# Search over strain along [100] under uniaxial stress for a chosen uniaxial stress of Sc2AlInN4 (Cmmm)

For Sc2AlInN4 (Cmmm), the strain along [100] under uniaxial stress is sought at which the uniaxial stress comes to 7.7 GPa (within 0.8 GPa). Calculations with LAK in VASP were used for this. It should be kept in mind that calculations are possible at -2, -1, +1 and +2 % and at no other settings.

At −2 %, a value of −8.4 GPa is obtained. The value so far is too low. Since more stretching needs more tensile stress, the next run uses −1 %, which gives −4.1 GPa. The linear estimate based on the last two points is about +1.7 %. Since +2 % is the nearest setting that can be used, it was run next and yields 7.3 GPa. The target of 7.7 GPa is thus met within tolerance, and the search stops here.